### Picking out one of the crystals of space group Pnma that contain sulfur by its band gap

Among 8 crystals of space group Pnma that contain sulfur, I looked for one with a band gap of 0.9 eV (within 0.1 eV), calculating the candidates one after another with r2SCAN+rVV10 in VASP 6.6.1. These calculations start from structures that had already been relaxed with PBE+D3(BJ). For all candidates the mean atomic mass is known in advance, as shown in the following table.

```
candidate	mean atomic mass (u)
BiSBr	106.98
BiSCl	92.16
AsSI	77.96
BiSI	122.65
CuPS2	39.66
SbSI	93.57
CuSbS2	62.36
Sb2S3	67.94
```

Since earlier results for crystals of space group Pnma that contain sulfur show that a higher mean atomic mass mostly comes with a larger band gap, that relation is used to decide which candidate to try. BiSBr was calculated first and gives a band gap of 2.2 eV. That is too high, so the next candidate should have a mean atomic mass that is lower: CuPS2, with 39.66 u. It gives 0.4 eV. Following a linear estimate based on the last two results, a mean atomic mass near 58.36 u should hit the target. Among the candidates left, CuSbS2 (62.36 u) is nearest and gives 0.9 eV. This crystal fits the requirement, so no further candidates need to be checked.